**Locating a crystal with a given change in volume per atom among antimony-doped crystals**

The task is to find, among 8 antimony-doped crystals, one with a change in volume per atom of 1.18 % within 0.10 %. Candidates are calculated one after another using PBEsol in SIESTA.

From previous calculations we already know the distance to the site's neighbours of each candidate. These values are collected in the following table.

| candidate | crystal structure | defect | mean distance to neighbours (Å) |
|---|---|---|---|
| Cu2ZnSnSe4 | I-42m | Sb-doped, cell of 32 atoms | 2.71 |
| Sn2PbS3 | P-3m1 | Sb-doped, cell of 24 atoms | 2.84 |
| ZnGeH6 | R-3 | Sb-doped, cell of 32 atoms | 1.88 |
| Zn2SeS | R3m | Sb-doped, cell of 28 atoms | 2.79 |
| PbSe2 | I4/mcm | Sb-doped, cell of 24 atoms | 3.06 |
| ZrHfS4 | P2_1/m | Sb-doped, cell of 24 atoms | 2.70 |
| Mg2Ge | antifluorite | Sb-doped, cell of 24 atoms | 2.93 |
| SnP | rock salt | Sb-doped, cell of 32 atoms | 2.78 |

Previous work on antimony-doped crystals shows that a larger distance to the site's neighbours mostly comes with a smaller change in volume per atom, which gives us a sensible order in which to try the candidates. Our first candidate, Sb-doped Zn2SeS, gives 3.37 %. This is too high, so the next candidate should have a larger distance to the site's neighbours: Sb-doped PbSe2, with 3.06 Å. It gives -0.83 %. The last two results, joined by a straight line, point to a distance to the site's neighbours near 2.93 Å. We therefore try Sb-doped Mg2Ge (2.93 Å), the nearest remaining candidate, and obtain 2.04 %. Over three runs, no crystal matched. Taking the results and the search rule together, the distance to the site's neighbours of the crystal sought ought to lie between 2.93 Å and 3.06 Å. No candidate left untried has a value in that range, so the search ends here. The best result was 2.04 %, for Sb-doped Mg2Ge.